**Which of the films that contain selenium reaches a chosen ionisation energy**

Among 15 films that contain selenium, we seek an ionisation energy of 5.12 eV, allowing a deviation of 0.07 eV. Calculations with HSE06 in VASP 6.6.1 proceed one candidate at a time. We take the crystal structures from relaxations carried out beforehand with PBEsol.

The following table gives, for every candidate, the band gap known from earlier calculations.

\begin{tabular}{lrrr}
\hline
candidate & crystal structure & film & band gap (eV) \\
\hline
YInTeSe(11-20) & R3m & 6.3 Å & 1.69 \\
Sn2PbSe2S(10-10) & P-3m1 & 7.3 Å & 0.92 \\
Zn3Se2O(10-10) & – & 10 Å, O at the surface & 2.16 \\
PbSe(001) & rock salt & 9.2 Å & 1.19 \\
Pb3SeS2(11-20) & P-3m1 & 8.4 Å & 1.83 \\
Tl2BiSbSe4(010) & C2/m & 10.5 Å & 0.20 \\
Pb3Se2S(100) & Immm & 8.5 Å & 1.67 \\
SnPbSeS(11-20) & R3m & 4.2 Å & 1.91 \\
PdSeS(100) & Pca2\_1 & 5.8 Å & 1.50 \\
SnPb4Se5(010) & R-3m & 8.6 Å & 1.31 \\
CdHg2Se3(11-20) & P3m1 & 4.3 Å & 2.16 \\
Hg3Te2Se(11-20) & P3m1 & 9.0 Å & 1.22 \\
HgSe(11-20) & wurtzite & 4.3 Å & 2.20 \\
CdSe(10-10) & wurtzite & 11.2 Å & 2.07 \\
Zn3SeS2(11-20) & P3m1 & 7.7 Å & 3.46 \\
\hline
\end{tabular}

The choice of candidates draws on earlier results for films that contain selenium: within this group, a higher ionisation energy mostly accompanies a larger band gap.

For Pb3SeS2(11-20), our first candidate, the calculation yields 5.00 eV. This result is too low, so we turn to a crystal with a larger band gap: SnPbSeS(11-20), whose band gap is 1.91 eV. It gives 5.08 eV. The crystal therefore satisfies the condition, and the search stops here.